At what biaxial strain in the (0001) plane does VMo3S8 (P-6m2) attain a volume per atom of 17.23 Å³, to within 0.04 Å³? Calculations with rev-vdW-DF2 in VASP are used to answer this. Within this study, a crystal can be evaluated at -1.5, -0.75, 0, +0.75 and +1.5 % only.

Starting at 0 %, one obtains 17.65 Å³. So far the value is too high. It is known that stretching a crystal usually gives it more volume. The search therefore moves to -1.5 %, and the result is 17.23 Å³. With 17.23 Å³ at -1.5 %, the target of 17.23 Å³ is met. The search required two runs.